Determination of the biaxial strain in the (001) plane yielding a specified strain normal to the plane for Sc3InN4 (Cmmm)

Calculations with PBE in VASP were used to find the biaxial strain in the (001) plane at which Sc3InN4 (Cmmm) attains a strain normal to the plane of -0.6 %, within 0.1 %. No settings other than -2.4, -1.2, +1.2 and +2.4 % can be used in the calculations.

A first run was made at +2.4 % and gave -1.1 %.

Because a crystal that is stretched in a plane usually gets thinner across it, a value that is too low indicates on which side the next setting should lie. Accordingly, +1.2 % was tried, with a result of -0.6 %.

The target of -0.6 % was thus met within the tolerance, and no further runs were made.